### Finding the strain along [010] under uniaxial stress at which NbW (Cmmm) reaches a target minimum optical phonon frequency

The aim of this numerical experiment is to find the strain along [010] under uniaxial stress at which the minimum optical phonon frequency of NbW (Cmmm) reaches 160.7 cm⁻¹, within 0.5 cm⁻¹, using PBE calculations in the unnamed plane-wave code. Runs are available at -1.5, -0.75, 0, +0.75 and +1.5 % and at no other setting.

The first run, at 0 %, gives 163.1 cm⁻¹. The result lies above the target. One run alone does not reveal the direction in which to move, so we try +1.5 % next and obtain 168.1 cm⁻¹. A linear estimate based on the two latest runs puts the target near -0.72 %. Running at -0.75 %, the nearest available setting, we obtain 160.4 cm⁻¹. Since this falls inside the tolerance, the search ends, after three runs in total.

All calculations made in the course of this search appear in the table below, in the order in which they were run.

| strain (%) | min. optical phonon at Γ (cm⁻¹) |
|---|---|
| 0 | 163.1 |
| 1.5 | 168.1 |
| -0.75 | 160.4 |